**Tuning the in-plane stress of MgS (wurtzite) through the biaxial strain in the (0001) plane**

We want the biaxial strain in the (0001) plane at which MgS (wurtzite) has an in-plane stress of 1.01 GPa, give or take 0.10 GPa. To find it we run PBEsol calculations with VASP. Keep in mind, though, that runs are possible at -1.6, -0.8, +0.8 and +1.6 % and nowhere in between.

First we try +1.6 %. That gives 1.27 GPa.

The value so far is too high, and since more stretching needs more tensile stress, the next setting to try is +0.8 %, which gives 0.67 GPa.

What we end up with is a target, 1.01 GPa, caught between +0.8 % and +1.6 %, two adjacent settings whose results both miss it by more than the tolerance. Of the two, +1.6 % comes closer, giving 1.27 GPa, and a linear estimate between them places the target at about +1.25 %.